Here is our question. Which of 8 crystals of space group P4/nmm that contain chlorine has a maximum zone-centre phonon frequency without LO shift of 253.1 cm⁻¹, within 4.0 cm⁻¹? We calculate the maximum zone-centre phonon frequency without LO shift for one candidate at a time, using PBE in SIESTA.

For each candidate, the mean nearest-neighbour distance has been calculated before. These values are collected below.

```
candidate	mean nearest-neighbour distance (Å)
CaClF	2.575
PbClF	2.746
ZrBrCl	2.792
HfBrCl	2.755
SrClF	2.703
BaClF	2.845
CrBrCl	2.800
TiBrCl	2.787
```

Here is a useful pattern from earlier results. Among crystals of space group P4/nmm that contain chlorine, the maximum zone-centre phonon frequency without LO shift is mostly lower when the mean nearest-neighbour distance is larger. This guides the search.

1. Our first choice is CaClF. For it we obtain 333.5 cm⁻¹.
2. The result is above what we want. We turn to SrClF, which has a larger mean nearest-neighbour distance of 2.703 Å. Its calculation gives 313.0 cm⁻¹.
3. The target is lower than this. We move to a crystal with a larger mean nearest-neighbour distance. That is CrBrCl, at 2.800 Å. The result is 195.4 cm⁻¹.
4. A linear estimate from the last two results places the target near a mean nearest-neighbour distance of 2.752 Å. The closest remaining candidate is HfBrCl, at 2.755 Å, giving 252.3 cm⁻¹.

This crystal is the one we wanted. The search ends after four runs.